# Pressure required for a target density of states near the Fermi level in CsO2 (I4/mmm)

The target is a density of states near the Fermi level of 2.12 states/eV per atom for CsO2 (I4/mmm), within 0.01 states/eV per atom, and the setting to be found is the pressure. All runs use r2SCAN in VASP 6.6.1. Calculations can be run only at the following settings: 0, 2, 4 and 6 GPa.

Starting at 0 GPa, the calculation gives 2.31 states/eV per atom. The starting setting sat at the edge of what is available, and the value it produced is too high. That leaves only settings on one side. Running 2 GPa next gives 2.19 states/eV per atom. Drawing a straight line through the last two results gives about 3.2 GPa for the target. The closest setting that can be run is 4 GPa. It gives 2.11 states/eV per atom. This is within the tolerance, so the search ends here after three runs.